The task is to find, among 10 films with (10-10) faces, one whose surface energy is 1.26 J/m² to within 0.10 J/m². Each candidate is calculated in turn with PET-MAD-S 1.6 in UPET 0.3.1.

For each candidate, the mean nearest-neighbour distance is known from previous calculations. We list these values first.

```
candidate       crystal structure    film  mean nearest-neighbour distance (Å)
AlW2N(10-10)             P6_3/mmc  12.3 Å                               2.2327
BaCu(10-10)              P6_3/mmc   3.9 Å                               2.6791
SrCa2F6(10-10)              P-3m1  10.2 Å                               2.2780
Ba3BiN(10-10)            P6_3/mmc  13.5 Å                               2.8769
PbSnS2(10-10)                R-3m   5.9 Å                               2.6391
CdTe(10-10)              wurtzite  12.1 Å                               2.7867
Zr2HfN3(10-10)              P-3m1   8.3 Å                               2.1620
NiCuSb2(10-10)              P-3m1  10.5 Å                               2.5248
Ta2C(10-10)             CdI2 type  13.5 Å                               2.1545
MgSe(10-10)              wurtzite  14.6 Å                               2.5332
```

For films with (10-10) faces, earlier results give a useful rule: the mean nearest-neighbour distance and the surface energy mostly move in opposite directions, so a larger mean nearest-neighbour distance points to a lower surface energy. We let this guide the search.

The search starts at BaCu(10-10), and the surface energy we obtain is 0.65 J/m².

That is too low, so we turn to a crystal with a smaller mean nearest-neighbour distance: NiCuSb2(10-10), with 2.5248 Å. It gives 0.77 J/m².

We fell short, so next comes SrCa2F6(10-10), whose mean nearest-neighbour distance of 2.2780 Å is smaller. Its result is 0.84 J/m².

Since we are below the target, we move to a smaller mean nearest-neighbour distance. The candidate is Ta2C(10-10) (2.1545 Å), and it gives 3.80 J/m².

A linear estimate from the last two results points to a mean nearest-neighbour distance near 2.2605 Å. The closest remaining candidate is AlW2N(10-10) (2.2327 Å), which gives 2.88 J/m².

After five runs, the search ends without a match. The results so far, together with the rule that guided the search, place the wanted crystal at a mean nearest-neighbour distance between 2.2327 Å and 2.2780 Å, but none of the untried candidates falls in that range. The closest result was that of SrCa2F6(10-10), at 0.84 J/m².